### Volume per atom of Ga4AsP3 (Amm2) as a function of strain along [100] under uniaxial stress

At which strain along [100] under uniaxial stress does the volume per atom of Ga4AsP3 (Amm2) reach 20.916 Å³, within 0.010 Å³? Calculations with PET-MAD-S 1.6 in UPET are used to find out. Runs can be done only at 0, +0.75, +1.5 and +2.25 %, and at no other settings.

First up is 0 %, giving 20.846 Å³. The value so far is too low. Since stretching a crystal usually gives it more volume, the next run uses +0.75 %, which gives 20.922 Å³. That falls within tolerance, which finishes the search in two runs. To hit 20.916 Å³ exactly, interpolation between the runs suggests about +0.691 %.